### Search for the biaxial strain in the (001) plane that gives AlIn3N4 (Pm) the wanted in-plane stress

The aim is to find the biaxial strain in the (001) plane at which AlIn3N4 (Pm) has an in-plane stress of -7.958 GPa (within 0.700 GPa), using PET-OMAD-S calculations carried out with UPET. Only the settings -3, -1.5, +1.5 and +3 % were accessible in the calculations.

Starting at +1.5 %, the calculation yields 3.635 GPa. The value obtained so far is too high. Since more stretching needs more tensile stress, the next run uses -3 %, which gives -7.736 GPa. This lies within the tolerance, so the search ends here.